The task: find the biaxial strain in the (110) plane at which AlP (zinc blende) has a volume per atom of 19.920 Å³, within 0.040 Å³. We use r2SCAN+D3(BJ) in GPAW for each run. The calculations can be done at -1.6, -0.8, 0, +0.8 and +1.6 %. No other settings are available.

We start at 0 %. The result is 20.340 Å³. With the value too high, we look to what we know: stretching a crystal usually gives it more volume. This points to -1.6 %, which gives 19.905 Å³. Good, that is within the tolerance. No more runs are needed.